Which of 14 crystals of two elements has a minimum direct gap of 0.843 eV, within 0.200 eV? The minimum direct gap is calculated for one candidate at a time with WC in GPAW 26.7.0. Before these calculations, the structures were relaxed with PBEsol.

For all candidates the mean atomic mass is available in advance:

```
candidate,mean atomic mass (u)
FeSe2 (Pnnm),71.26
Si7Ge9 (Pm),53.14
SnO2 (Fddd),50.24
KCl (CsCl type),37.27
ZrO2 (P3_121),41.07
HfO2 (rutile),70.16
ZnO (rock salt),40.69
YCl3 (P6_3/m),48.81
GeO2 (P3_221),34.88
BP (zinc blende),20.89
AlP (wurtzite),28.98
SnO2 (P3_221),50.24
SiO2 (P3_121),20.03
WS3 (P4/ncc),70.00
```

For crystals of two elements, earlier calculations indicate that the minimum direct gap is mostly smaller where the mean atomic mass is higher. The selection of candidates follows this trend.

The search begins with SiO2, which gives 6.101 eV.

The value lies above the target, so FeSe2, whose mean atomic mass of 71.26 u is higher, is calculated next, giving 0.928 eV.

That result is within the tolerance, and this crystal is therefore the one sought.